Question: what strain along [100] under uniaxial stress gives BaZrAg2Te4 (Cmm2) a volume per atom of 35.870 Å³, within 0.008 Å³? Runs at several settings with SevenNet-l3i5 in SevenNet 0.13.0 answer it. Possible runs are restricted to the settings 0, +1, +2 and +3 %.

A first calculation at +1 % gives 35.947 Å³.

So far the result is too high. From physics we know that stretching a crystal usually gives it more volume. Following that, the next run is at 0 %, which gives 35.866 Å³. Since this lies within the tolerance, the setting is accepted and the search ends.